The target is a band gap of 0.39 eV for AlGaIn4N6 (P3), with a tolerance of 0.01 eV. The setting varied is the shear strain between [11-20] and [1-100]. Each run uses PBEsol in VASP. Calculations are available only at 0, +1.5, +3 and +4.5 %.

At 0 %, the first run gives 0.42 eV.

The first run used an extreme setting. Its value was too high. Only settings on one side remain. The next run uses +1.5 %. It gives 0.38 eV.

The target of 0.39 eV is reached within the tolerance. The search ends after two runs.

An exact value of 0.39 eV corresponds to about +1.12 %, by interpolation between the runs.